We want the biaxial strain in the (0001) plane that brings the minimum direct gap of MoS2 (P6_3/mmc) to 1.48 eV, allowing 0.03 eV either way. Calculations with PBE+D3(BJ) in GPAW 26.7.0 settle this. The workflow supports runs at -3, -1.5, 0, +1.5 and +3 % and at no other settings.

To begin with, we calculate at +3 % and get 1.39 eV.

A first run at the outermost setting gave a value that was too low. The only way to go from there is toward the other end, so we tried +1.5 % next and got 1.53 eV.

This one does not resolve. The target, 1.48 eV, falls between the results for the neighbouring settings +1.5 % and +3 %, and both are outside the tolerance. +1.5 % is the closer of the two, giving 1.53 eV. A straight-line estimate places the target at about +2.0 %.